## Finding the share of Si replaced by Ti that gives HfSiC2 (P3m1) a wanted lattice parameter c

Question: at what share of Si replaced by Ti is the lattice parameter c of HfSiC2 (P3m1) equal to 4.48 Å, within 0.02 Å? Method: PET-OMAD-S calculations with UPET. Only the settings 0, 33.3, 66.7 and 100 % are available for runs.

A first run at 100 % gives 4.44 Å. The first result, taken at an end of the range, was too low. That leaves settings on one side only, so we go on with 66.7 %, which yields 4.48 Å. This meets the target within the tolerance, and the search ends.